## Strain along [001] under uniaxial stress as a means to set the band gap of GaInAsP (Cm)

This section finds the strain along [001] under uniaxial stress at which GaInAsP (Cm) has a band gap of 0.419 eV, within 0.009 eV. The runs use r2SCAN in VASP. Values can be obtained at 0, +1, +2 and +3 %, but not in between.

A first run is made at 0 %. The result is 0.547 eV.

Too high a result at the end of the range leaves only one direction open. The first run gave such a result. The next run therefore uses +2 %. It yields 0.420 eV. This lies close enough to the target of 0.419 eV. The search stops after two runs.